# Adjustment of share of Si replaced by Ge to reach the required maximum zone-centre vibration frequency of WSi2 (I4/mmm)

The objective was a maximum zone-centre vibration frequency of 266.45 cm⁻¹ (tolerance 9.00 cm⁻¹) for WSi2 (I4/mmm), adjusted through the share of Si replaced by Ge. Runs were done in the unnamed code with r2SCAN. The calculations could be set up at 0, 12.5, 62.5, 87.5 and 100 % and at no other settings.

The first run, at 87.5 %, gave 349.25 cm⁻¹. Too high. A further run at 100 % was made to establish the direction and returned 272.37 cm⁻¹. That value lay within the tolerance, and the search was closed.